### Finding the biaxial strain in the (001) plane at which BaSrHf2O6 (P4/mmm) reaches a target mean nearest-neighbour distance

We sought the biaxial strain in the (001) plane at which the mean nearest-neighbour distance of BaSrHf2O6 (P4/mmm) reaches 2.225 Å, within 0.001 Å, using vdW-DF-cx calculations in SIESTA 5.4.2. Runs can be carried out only at -0.8, 0, +0.8 and +1.6 %, with no intermediate settings.

At 0 %, the initial run returns 2.233 Å.

So far the value is too high. It is known that stretching a crystal usually moves its atoms apart, and the search therefore continues with -0.8 %, for which we obtain 2.226 Å.

This agrees with the target of 2.225 Å within the tolerance, and the search therefore ends here.